Which pressure puts the density of Cs2AuPtO6 (Fm-3m) at 9.55 g/cm³, within 0.07 g/cm³? Calculations with PBE in VASP 6.6.1 settle it. Runs are only available at 0, 5, 10, 15 and 20 GPa.

I started at 0 GPa and got 8.10 g/cm³. Since pressure raises the density and the value so far is too low, 5 GPa is the next setting to try. It gives 8.63 g/cm³. A straight line through the last two runs reaches the target at about 13.7 GPa. The nearest available setting is 15 GPa, which gives 9.29 g/cm³. The last two runs, joined by a straight line, put the target near 18.9 GPa. The closest available, 20 GPa, gives 9.56 g/cm³. That meets the target of 9.55 g/cm³ within the tolerance, so no further runs are needed.